The task is to pick out, from 11 crystals that contain magnesium, one that has a maximum zone-centre phonon frequency without LO shift of 575 cm⁻¹ within 10 cm⁻¹. We calculate the maximum zone-centre phonon frequency without LO shift for a single candidate at a time with PBEsol, run in Quantum ESPRESSO.

For each candidate we also know the bulk modulus from previous calculations. These values are collected in the following table.

| candidate | structure | bulk modulus (GPa) |
|---|---|---|
| Li2MgTl | Heusler | 30.46 |
| MgCd2F6 | P-3m1 | 107.36 |
| MgHgTe2 | P6_3mc | 38.75 |
| LiMgAlF6 | P312 | 87.91 |
| MgHf3N4 | Pm-3m | 264.24 |
| MgHg | CsCl type | 56.10 |
| Ba2MgWS6 | Fm-3m | 67.89 |
| MgPb3S4 | R-3m | 63.47 |
| MgGeN2 | I-42d | 155.34 |
| MgHgSe2 | R3m | 48.92 |
| MgCoF4 | Cmmm | 104.35 |

Earlier results for crystals that contain magnesium show that those with a higher bulk modulus mostly have a higher maximum zone-centre phonon frequency without LO shift as well, and we can use this to guide our choice. Our first choice is MgGeN2. Its maximum zone-centre phonon frequency without LO shift turns out to be 737 cm⁻¹. Since the result is too high, the next candidate should have a lower bulk modulus. LiMgAlF6, at 87.91 GPa, gives 573 cm⁻¹. With this result we have found the crystal we were after, and no further calculations are needed. In total, the search for 575 cm⁻¹ took two runs.